## Selecting from crystals of space group F-43m by formation energy

We search 11 crystals of space group F-43m for a formation energy of −3.26 eV/atom, within 0.05 eV/atom, calculating one candidate at a time with WC in Quantum ESPRESSO.

The following list gives the known mean atomic mass for all candidates.

| candidate | mean atomic mass (u) |
|---|---|
| CuAgPdSb | 100 |
| CsTlSnCl6 | 74 |
| CuAgPdBi | 122 |
| Li2InPd | 59 |
| Li2InPt | 81 |
| AlCoAgIr | 97 |
| Li2InNi | 47 |
| BaSrZrTiO6 | 46 |
| AlCuAgPd | 76 |
| KGaIn2 | 85 |
| AlCoCuIr | 85 |

Earlier results for crystals of space group F-43m show that those with a higher mean atomic mass mostly have a higher formation energy, and we use this to guide the choice of the next candidate.

Beginning with AlCoCuIr, we find a formation energy of −0.24 eV/atom. That is too high, so the next candidate should have a lower mean atomic mass: BaSrZrTiO6, with 46 u, which gives −3.29 eV/atom. We have therefore found the crystal in question and can stop here.